Here I looked for the biaxial strain in the (001) plane that gives Nb3CN2 (C2/m) a density of 8.36 g/cm³, allowing a deviation of 0.01 g/cm³. All runs used PET-OMAD-S in UPET. Since the calculations can only be done at -2.25, -1.5, -0.75 and 0 %, the question really comes down to which of these settings gets closest.

A first run at 0 % gives 8.22 g/cm³. The current result is too low, and stretching a crystal usually lowers its density. Putting those two together, the next setting to try was -1.5 %. It gave 8.37 g/cm³. Since this is within the tolerance, the search is finished, with two runs in total.